Search for a target density among crystals that contain molybdenum

Which of 10 crystals that contain molybdenum comes to a density of 10.937 g/cm³, within 0.100 g/cm³, was determined through successive PBEsol calculations in VASP 6.6.1, one candidate per run. For all candidates, the mean atomic mass is known beforehand, as shown below.

| candidate | structure | mean atomic mass (u) |
|---|---|---|
| HfTiMo2N2 | Pm | 74.38 |
| CrMo2N3 | P-3m1 | 47.65 |
| Ir2WMoO8 | P-1 | 66.02 |
| TiMo | R-3m | 71.91 |
| Ta2WMo2C5 | P3m1 | 79.77 |
| TiCo3Rh3Mo | P-4m2 | 78.67 |
| HfMoN2 | P4/mmm | 75.61 |
| Ta2Ru3MoSi3 | Amm2 | 93.92 |
| CrWMoN3 | P3m1 | 62.30 |
| HfMo2C3 | P-3m1 | 67.74 |

In earlier results for crystals that contain molybdenum, the mean atomic mass and the density mostly rise together, and this relation guided which candidate came next. A calculation for TiMo, the first candidate, yields 7.608 g/cm³. Too low a value calls for a higher mean atomic mass, so Ta2Ru3MoSi3, with 93.92 u, follows and gives 10.965 g/cm³. This crystal is therefore the one that was sought, and the search ended there.